We determine the biaxial strain in the (001) plane for which the volume per atom of SiGe2C (P-4m2) comes to 17.3 Å³, within 0.1 Å³, by a sequence of calculations with PBE in GPAW 26.7.0. At settings other than -3, -1.5, 0, +1.5 and +3 %, no runs could be done.

The first run, at 0 %, gives 16.9 Å³.

The current result is too low, and stretching a crystal usually gives it more volume. This fixes the side on which the next setting is chosen. At +1.5 % the calculation gives 17.3 Å³. This result is close enough to the target of 17.3 Å³, so the search stops here, after two runs in total.